## The band gap of crystals of space group Imm2 that contain nitrogen and the search for a prescribed value

It is asked which of 10 crystals of space group Imm2 that contain nitrogen has a band gap of 1.10 eV, within 0.10 eV. The band gap is calculated with r2SCAN in the unnamed plane-wave code for one candidate at a time. Values of the volume per atom are available from earlier calculations for all candidates and are summarised in the following table.

```
candidate,volume per atom (Å³)
Nb3VN4,10.3
Al2Ga3N5,11.0
Ti3WCN,12.7
Al2In3N5,13.3
Al5AsP3N,18.4
La2Sc2Ga2InN7,13.1
Ti2RuCN2,9.9
AlGa2N3,11.0
Ge2N2O,13.8
Hf2Ti2NbN5,10.7
```

The selection makes use of the observation, from earlier results for crystals of space group Imm2 that contain nitrogen, that a larger volume per atom is mostly accompanied by a larger band gap.

1. A value of 0.00 eV results for Hf2Ti2NbN5, the first candidate.
2. A crystal with a larger volume per atom is needed because the last value is too low. The choice falls on La2Sc2Ga2InN7 (volume per atom 13.1 Å³), which gives 0.84 eV.
3. From a straight line through the two most recent results, a volume per atom of about 13.8 Å³ is expected to meet the target. The next candidate is Ge2N2O, whose volume per atom of 13.8 Å³ comes closest, and the result is 3.23 eV.
4. A straight line through the last two results places the target at a volume per atom of about 13.2 Å³. Of the candidates left, Al2In3N5 comes nearest, with 13.3 Å³, and it gives 1.09 eV.

The target of 1.10 eV is met within the tolerance, and the search among the crystals ends here.